Selecting from crystals of space group P3m1 by minimum optical phonon frequency

We have 16 crystals of space group P3m1 and want one with a minimum optical phonon frequency of 19.43 cm⁻¹, give or take 4.00 cm⁻¹. The minimum optical phonon frequency is obtained from PET-OMat-S calculations in UPET, for one candidate after another. For reference, the table below lists the bulk modulus of every candidate, taken from earlier calculations.

| candidate | bulk modulus (GPa) |
|---|---|
| Si2Ge3Pb | 52.3 |
| MnCo6Ni5 | 161.1 |
| Al3CoAg | 110.5 |
| Ga6SbP5 | 66.5 |
| TaWMoP3 | 212.3 |
| La2MgAu2Sn | 56.4 |
| Mg2Zn4Te3S3 | 48.4 |
| AlGa2B3N6 | 235.4 |
| HfWCN | 299.3 |
| NbMoCN | 304.1 |
| TiNb3Co8 | 193.1 |
| In2Cu2Au | 81.6 |
| ZrHfTi2Re8 | 255.5 |
| FeCo2Ni | 155.3 |
| GaNiCu | 128.8 |
| NiPtRh2 | 226.7 |

We choose with a rule drawn from earlier results for crystals of space group P3m1: a higher bulk modulus mostly means a higher minimum optical phonon frequency.

We start with NbMoCN, whose minimum optical phonon frequency comes out as 143.97 cm⁻¹.

The result lies above the target. We therefore move to Mg2Zn4Te3S3, with a lower bulk modulus of 48.4 GPa, and obtain 21.94 cm⁻¹.

Since the result lies within the tolerance, this is the crystal sought and no further candidates need checking.